This search examines 15 lead-doped crystals for a substitution energy of 3.4 eV, with a tolerance of 0.2 eV. Each candidate is calculated individually with PBE, using VASP 6.6.1.

The table below lists the change in volume per atom of the candidates, taken from earlier calculations.

\begin{tabular}{lrrr}
\hline
candidate & crystal structure & defect & change in volume (\%) \\
\hline
InAuTeSe & R3m & Pb-doped, cell of 28 atoms & 1.218 \\
Ba2TiSnO6 & Fm-3m & Pb-doped, cell of 40 atoms & 1.399 \\
Zr2TiN3 & P2/m & Pb-doped, cell of 24 atoms & 3.316 \\
AlGaO3 & R3c & Pb-doped, cell of 40 atoms & 3.207 \\
Cu3Ag3N2 & P-4m2 & Pb-doped, cell of 32 atoms & 2.401 \\
VInB2O6 & R-3 & Pb-doped, cell of 40 atoms & 5.977 \\
LiTlPd2 & I4/mmm & Pb-doped, cell of 32 atoms & 0.207 \\
GaInCu2O4 & P-3m1 & Pb-doped, cell of 32 atoms & 5.649 \\
Sc2CdS4 & I-4 & Pb-doped, cell of 35 atoms & 1.464 \\
CuSbS2 & Pnma & Pb-doped, cell of 32 atoms & 1.339 \\
AlInSbP & P3m1 & Pb-doped, cell of 36 atoms & 0.752 \\
RbLaAl2As2 & Pm & Pb-doped, cell of 24 atoms & 1.080 \\
Al3GaSb4 & R3m & Pb-doped, cell of 32 atoms & 2.549 \\
AlNiCuAg & F-43m & Pb-doped, cell of 32 atoms & 2.897 \\
ScAlN2 & C2/m & Pb-doped, cell of 24 atoms & 8.012 \\
\hline
\end{tabular}

Since earlier results for lead-doped crystals show a higher substitution energy mostly where the change in volume per atom is larger, the candidates are chosen with this in view.

Starting with Pb-doped Ba2TiSnO6, one obtains a substitution energy of 2.7 eV. This is too low, so a crystal with a larger change in volume per atom is taken next. The choice is Pb-doped Cu3Ag3N2, with a change in volume per atom of 2.401 %, and it gives 0.4 eV. The result for Pb-doped Cu3Ag3N2 moved away from the target, contrary to the rule of thumb. The change in volume per atom is evidently not the only factor, and the search continues. As the result falls short of the target, the next candidate should have a larger change in volume per atom. Pb-doped GaInCu2O4, at 5.649 %, is chosen and yields 2.4 eV. The last two results, joined by a straight line, point to a change in volume per atom of about 7.273 %. Calculation for the nearest remaining candidate, Pb-doped ScAlN2 with 8.012 %, returns 6.1 eV. According to a linear estimate based on the last two results, the target corresponds to a change in volume per atom of about 6.288 %. Pb-doped VInB2O6, at 5.977 %, is the closest candidate remaining and gives 3.4 eV. This result matches the target within the tolerance, so the crystal is the one being looked for. The search required five runs.